Target: a band gap of 0.999 eV for PbTe (rock salt), within 0.005 eV. Setting to vary: pressure. Each value is calculated with r2SCAN in VASP. The setting is limited to a fixed set. It can take 0, 0.5, 1 and 2 GPa, and nothing in between.

The search begins at 1 GPa, where the value is 1.045 eV. That is above the target. A single run cannot tell the direction, so we also try 0.5 GPa. It gives 1.068 eV.

The last two runs define a straight line. It meets the target at roughly 2.00 GPa. At 2 GPa, the nearest setting, we get 0.999 eV. Close enough. The search stops after three runs.